**Which of the crystals that contain aluminium has the wanted band gap?**

Task: among 14 crystals that contain aluminium, find one with a band gap of 1.4 eV, within 0.2 eV. Each candidate is calculated separately with PBE0 in VASP. Before these calculations, the structures had been relaxed with another method, r2SCAN.

Known in advance is the mean atomic mass of each candidate, as listed here:

```
candidate,structure,mean atomic mass (u)
Al3GaSb3P,Pm,68
AlBN2,Pca2_1,16
AlIn2Sb3,C222_1,104
AlGaIn4Sb6,Cm,107
AlInCd2O5,P6_3/mmc,50
Al2GaInP4,Pm,45
InAlSb2,R3m,96
ScAlN2,Pca2_1,25
GaAl3N4,Cm,26
Sc3Al2InN6,Cm,32
AlAsS4,I-4,38
YSc2Al2N5,C2/m,30
Al3InSb4,P-43m,85
AlGaPN,R3m,35
```

To pick the next candidate, we use a trend seen in earlier results for crystals that contain aluminium: a higher mean atomic mass mostly comes with a smaller band gap.

1. First, AlBN2 is calculated, giving 6.8 eV.
2. With the value above the target, AlGaIn4Sb6 is chosen for its higher mean atomic mass of 107 u. It yields 1.1 eV.
3. Drawing a straight line through the last two results gives a mean atomic mass of about 102 u. The closest remaining candidate is AlIn2Sb3, at 104 u, which gives 1.5 eV.

Here the search ends, since this is the crystal we wanted.